# The band gap of crystals that contain selenium and the search for a given value

I searched 14 crystals that contain selenium for a band gap of 2.72 eV, allowing 0.10 eV. The calculations were made with HSE03 in the unnamed plane-wave code, one candidate after another. The structures were not relaxed in these calculations but had been relaxed with r2SCAN before.

Below is the mean atomic mass of every candidate, which did not need to be calculated:

| candidate | mean atomic mass (u) |
|---|---|
| Sn2Pb2Te3Se (Pmmm) | 139.2 |
| LiAsSe2 (R-3m) | 60.0 |
| CaMgSe2 (C2/m) | 55.6 |
| CaSe (P6_3/mmc) | 59.5 |
| MgSe (wurtzite) | 51.6 |
| CsSeN (Amm2) | 75.3 |
| Ca3MgSe4 (Imm2) | 57.6 |
| GaInSe2 (I4/mcm) | 85.6 |
| MgCd2Se3 (Cmc2_1) | 81.0 |
| Zn2Pb3Te4Se (C2/m) | 134.2 |
| Mg2ZnCdSe4 (P4/mmm) | 67.8 |
| NaAsSe2 (R-3m) | 64.0 |
| K2Na2H4SeS3 (Cm) | 25.3 |
| Cd2Pb2Te3Se (Pmmm) | 137.6 |

To choose the next candidate, I relied on earlier results for crystals that contain selenium: those with a higher mean atomic mass mostly show a smaller band gap.

The first calculation, for MgSe, gave 3.45 eV.

Since this exceeds the target, I turned to a crystal with a higher mean atomic mass, namely Mg2ZnCdSe4 (67.8 u), and obtained 0.00 eV.

From a linear estimate through the last two results, a mean atomic mass of about 55.0 u would be needed. The nearest candidate left was CaMgSe2, at 55.6 u, giving 2.81 eV.

This crystal is therefore the one sought, found after three runs.